Calculations with PBE, run in VASP, are used here to find which of 11 crystals of space group P-4m2 has a maximum zone-centre phonon frequency without LO shift of 884 cm⁻¹, within a tolerance of 20 cm⁻¹, testing one candidate at a time. Here is the bulk modulus for each candidate, as found in earlier calculations.

```
candidate    bulk modulus (GPa)
Al3Sb2As                     54
GaIn3Bi2As2                  40
Mg4Te3S                      38
Ge3Sn                        51
GePb2C                       49
SiGe2Sn                      57
B2PN                        221
Si2GeC                      113
Al2SbAs                      57
ZnCdSe2                      50
AlBSb2                       66
```

For crystals of space group P-4m2, earlier results suggest a useful rule: where the bulk modulus is higher, the maximum zone-centre phonon frequency without LO shift is mostly higher too. This helps decide which candidate to try. Starting with Al2SbAs, we find a maximum zone-centre phonon frequency without LO shift of 348 cm⁻¹. The last result lies below the target, which calls for a higher bulk modulus. The candidate B2PN, at 221 GPa, yields 896 cm⁻¹. That result lies within the tolerance, which makes this crystal the one being sought. The search ends after two runs.